Task: find the pressure at which the shortest interatomic distance of MgO (rock salt) reaches 2.093 Å, within 0.002 Å. We answer this with PBEsol calculations in the unnamed code. The available settings are -2, -1, 0, 0.3, 0.7, 1.5, 3, 5, 7.5 and 10 GPa. No other values can be used.

At 0 GPa, the first run gives 2.107 Å. The current value is too high. Because pressure usually brings the atoms closer together, the next setting is 1.5 GPa. This run gives 2.101 Å. A straight line through the last two runs reaches the target at about 3.50 GPa. The nearest available setting is 3 GPa. It gives 2.094 Å. We are close enough to 2.093 Å now, so we stop. In total we made three runs.